The goal is a minimum direct gap of 3.58 eV, within 0.10 eV. There are 12 crystals that contain beryllium to choose from, and each is calculated with SCAN in GPAW only when needed. Known from earlier calculations, the volume per atom of each candidate is given in the following table.

```
candidate          volume per atom (Å³)
Be4SeS3 (P-43m)                  15.102
BeO (wurtzite)                    6.936
BeSe (wurtzite)                  17.188
K2Be2BiAs (P-6m2)                25.893
BeSe (NiAs type)                 14.801
BeTe (wurtzite)                  22.431
K2Be2AsP (P-6m2)                 21.572
BeSe (rock salt)                 14.825
BeGeP2 (I-42d)                   17.483
ZnBeS2 (P-4m2)                   16.817
Zn2Be2SeS3 (P3m1)                17.662
Sc2BeP2S (P-6m2)                 21.230
```

In earlier results for crystals that contain beryllium, crystals with a larger volume per atom mostly show a smaller minimum direct gap. That is the rule used here to select candidates.

Starting with BeO, the result is 8.39 eV. That is too high, so the next candidate should have a larger volume per atom: Zn2Be2SeS3, with 17.662 Å³. It gives 2.79 eV. From a linear estimate based on the last two results, the target lies near a volume per atom of 16.149 Å³. We take ZnBeS2 (16.817 Å³) and get 3.62 eV. This crystal matches the target of 3.58 eV within the tolerance, so it is the one we were looking for.